The mean nearest-neighbour distance of Ca2Cu6P5 (I4/mmm) is to be brought to 2.436 Å, within 0.001 Å, by choosing the biaxial strain in the (001) plane. The calculations use UPET 0.3.1 with PET-OMat-S. Calculations can be done at -2, -1, 0, +1 and +2 % and at no other setting.

Starting at 0 %, the result is 2.446 Å. It is known that stretching a crystal usually moves its atoms apart. With the current value too high, the search continues at −1 %, which yields 2.442 Å. A straight line through the last two runs reaches the target at about −2.5 %. The nearest setting available is −2 %, which gives 2.436 Å. With this value the target of 2.436 Å is met, and no further run is needed.